Matching a wanted mean nearest-neighbour distance across crystals that contain tin

The task: find one of 14 crystals that contain tin whose mean nearest-neighbour distance is 2.9907 Å, within 0.0400 Å. We calculate candidates one by one with PBEsol in VASP 6.6.1. We already know the mean atomic mass for each candidate:

| candidate | mean atomic mass (u) |
|---|---|
| Ca2SnO4 (I4/mmm) | 38 |
| ScAuSn2O6 (Pmm2) | 58 |
| Cu3Sn2IN (R3m) | 81 |
| Sn2Sb2Te5 (C2/m) | 124 |
| Ti2SnN2O (I4mm) | 43 |
| TiSi8SnC10 (R3m) | 26 |
| Mo2GeSnO8 (P4/mmm) | 43 |
| ZnSnPb6Te5Se3 (Amm2) | 144 |
| Ni4AgAuSn2 (R3m) | 97 |
| TaSnPb2O6 (Fm-3m) | 81 |
| MgAuSn (half-Heusler) | 113 |
| GeSn5C2 (R3m) | 86 |
| SnSeS (Cc) | 77 |
| Hf2SiSnO8 (I-4m2) | 53 |

For crystals that contain tin, earlier results link the two properties: when the mean atomic mass is higher, the mean nearest-neighbour distance is mostly larger. We choose candidates with this in mind. First we calculate GeSn5C2. We get 2.4068 Å. Below the target. Next comes ZnSnPb6Te5Se3, with a higher mean atomic mass of 144 u. It gives 2.9914 Å. That matches the target of 2.9907 Å, and we stop here after two runs.